Which of 15 crystals that contain lithium has a mean nearest-neighbour distance of 2.56 Å, within 0.03 Å? I calculate the mean nearest-neighbour distance candidate by candidate with r2SCAN+D3(BJ) in GPAW. The table lists the known mean atomic mass of each candidate.

| candidate | mean atomic mass (u) |
|---|---|
| LiCuBr2 (P-4m2) | 57.6 |
| LiAuI4 (P2_1/c) | 118.6 |
| BaLi2S2 (P-3m1) | 43.1 |
| Li3BrCl2 (I4/mmm) | 28.6 |
| LiCd2Ge (F-43m) | 76.1 |
| Li3N (P6/mmm) | 8.7 |
| LiMgN (half-Heusler) | 15.1 |
| Na3LiCl4 (P-43m) | 27.2 |
| LiPSe2 (Cc) | 49.0 |
| LiPSe2 (C2/m) | 49.0 |
| Li2TlSb (Heusler) | 85.0 |
| Li3Bi (Fm-3m) | 57.4 |
| Li2S (rutile) | 15.3 |
| CsRbLiInCl6 (F-43m) | 55.3 |
| LiBiSCl2 (Cmcm) | 63.8 |

In earlier results for crystals that contain lithium, the ones with a higher mean atomic mass have mostly shown a larger mean nearest-neighbour distance. This guides which candidate I try next. Run 1: Li2S, with a mean nearest-neighbour distance of 2.34 Å. Too low. The next candidate has a higher mean atomic mass: BaLi2S2 (43.1 u). The result is 2.57 Å. The result is close enough to 2.56 Å, so this crystal is my answer.